This search looks for the biaxial strain in the (0001) plane that brings the band gap of Ga2InP3 (P3m1) to 1.69 eV within 0.01 eV, using GPAW 26.7.0 with HSE06@PBE. Structure relaxation was done in an earlier step, using PBEsol. The settings available for a run are 0, +0.5, +1 and +1.5 %, and nothing in between.

The first run, at 0 %, gives 1.82 eV. With the first run at the end of the range already too high, every remaining candidate lies on one side. The workflow picks +0.5 % and obtains 1.78 eV.

Going by a straight line through the two latest results, the target should be at roughly +1.62 %. So we take +1.5 %, the nearest available, and obtain 1.69 eV. That is close enough to 1.69 eV, and the search ends after three runs.